Which share of Te replaced by Se gives MgTe (wurtzite) a volume per atom of 26.78 Å³, within 0.40 Å³? Runs with r2SCAN+D3(BJ) in VASP settle it. Calculations are limited to the settings 0, 16.7, 66.7, 83.3 and 100 %.

The run at 16.7 % comes first and returns 31.76 Å³. The value is too high, and with only one run the direction is open, so a second run is made at 0 %. Result: 33.13 Å³. The linear estimate from the last two runs is about 77 %, so the next run is at 83.3 %, the closest available setting: 26.85 Å³. The result is close enough to 26.78 Å³, and the search ends here.